### Searching crystals of space group Cm for a target minimum direct gap

We sought to identify which of 11 crystals of space group Cm has a minimum direct gap of 0.96 eV, to within 0.10 eV, by calculating the minimum direct gap of one candidate at a time with GLLB-SC in GPAW. The structures were not relaxed in this step but had already been optimised with PBE.

Below, the candidates are listed together with their previously known mean atomic mass.

\begin{tabular}{lr}
\hline
candidate & mean atomic mass (u) \\
\hline
SiGeN2O & 28.9 \\
ZnCd3Se4 & 89.8 \\
ZnCdO2 & 52.4 \\
Cd2SeS & 84.0 \\
Cd5Te3Se2 & 110.3 \\
ZnCd3S4 & 66.4 \\
Mg2Hg2TeSe3 & 101.8 \\
ZnCd3Te4 & 114.1 \\
Al5InN6 & 27.8 \\
Ge2Sb2Te3Se2 & 103.3 \\
Al3GaIn2As6 & 69.2 \\
\hline
\end{tabular}

In previous work on crystals of space group Cm, crystals with a higher mean atomic mass were found for the most part to have a smaller minimum direct gap. This observation informed the order in which candidates were examined.

1. The initial candidate was Cd2SeS, whose minimum direct gap came out at 1.74 eV.
2. With the result above the target, the search moved to Mg2Hg2TeSe3, whose mean atomic mass is higher at 101.8 u, and obtained 1.03 eV.

As the value lies within the tolerance, this is the crystal sought, found after two runs.